For LaNi3 (R-3m), the strain along [1-100] under uniaxial stress is to be found at which the uniaxial stress comes to 1.11 GPa ± 0.20 GPa. Each setting is calculated with PBEsol in VASP. We can perform runs at -2, -1, +1 and +2 %, but at no other settings.

A first calculation at +2 % returns 2.18 GPa. So far the result is too high. It is known that more stretching needs more tensile stress. The search therefore continues with +1 %, and the calculation returns 1.12 GPa. The result lies close enough to the target of 1.11 GPa, and the search stops after two runs.